I looked for the share of Cd replaced by Zn at which the transverse speed of sound of BaCd (CsCl type) comes to 1.794 km/s, within 0.010 km/s, using PBEsol in Quantum ESPRESSO 7.5. The setup allows runs at 0, 33.3, 66.7 and 100 % and at no other settings.

Run one, at 0 %: 1.594 km/s. With the first run at the limit of the range giving a value that was too low, every remaining setting lies on one side of it. Next in line was 33.3 %, which gave 1.645 km/s.

The last step went the right way but not far enough, so the next run is at 100 %, further on. It gives 1.793 km/s. This lies within the tolerance of the target, which ends the search.